## Strain along [0001] under uniaxial stress required for a target volume per atom in Li3N (P6/mmm)

This memo describes a search for the strain along [0001] under uniaxial stress at which Li3N (P6/mmm) has a volume per atom of 10.809 Å³, within 0.010 Å³. Each run is a calculation with PBEsol in VASP. The available settings are limited to -1, -0.5, 0, +0.5 and +1 %, and no runs are possible between or beyond them.

At 0 %, the first calculation gives 10.856 Å³. With the result too high, the choice of the next setting follows from the fact that stretching a crystal usually gives it more volume. Running -1 % gives 10.757 Å³.

Drawing a straight line through the last two results gives about -0.47 % for the target. The closest setting that can be run is -0.5 %. It gives 10.806 Å³. This meets the tolerance, and no further runs are needed.